For WO3 (P2_1/c), I searched for the strain along [100] under uniaxial stress that gives a density of 7.089 g/cm³ within 0.002 g/cm³, using PET-OMAD-S in UPET. The setting can only take the values -2.4, -1.6, -0.8 and 0 %.

Starting at 0 % gives 6.997 g/cm³. The last value is too low, and stretching a crystal usually lowers its density. The next setting is therefore −0.8 %, with a result of 7.030 g/cm³. The last two runs, joined by a straight line, reach the target at roughly −2.23 %. At −2.4 %, the nearest possible setting, the result is 7.089 g/cm³. That is close enough to 7.089 g/cm³ to be within the tolerance, so no further runs are needed.